Goal: a lattice parameter a of 8.2766 Å (within 0.0600 Å) for Si3N4 (P6_3/m), to be reached by adjusting the share of Si replaced by Sn. All runs used PBEsol in VASP. Runs were possible only at 0, 16.7, 50, 83.3 and 100 %.

The first run, at 100 %, gave 8.8322 Å.

The first run had used a setting at one end of the range, and its result was too high. Only settings on one side were left, so 83.3 % came next. It gave 8.5215 Å.

Since the last step had not gone far enough, the next run went further, to 16.7 %, and gave 7.7912 Å.

From a straight line through the last two points, the target lay at about 61 %. At 50 %, the nearest available setting, the result was 8.2790 Å.

The search ended here, since the result was inside the tolerance. Total: four runs.